This section determines which share of Nb replaced by Hf brings the lattice parameter a of Nb2C (CdI2 type) to 3.181 Å within 0.006 Å, using PBEsol in the unnamed code. Calculations are available only at 0, 33.3, 50, 83.3 and 100 %.

Beginning at 33.3 %, the calculation returns 3.164 Å. A value below the target after one run leaves the direction open, so the next run is placed at 83.3 %. The result is 3.217 Å. From a linear estimate through the last two points, the target lies at about 49 %. The next run therefore uses 50 % and gives 3.179 Å. The result is close enough to 3.181 Å to lie within the tolerance, so the search stops here.

For reference, the runs described above are listed below in the sequence in which they were made.

```
share replaced (%)	a (Å)
33.3	3.164
83.3	3.217
50	3.179
```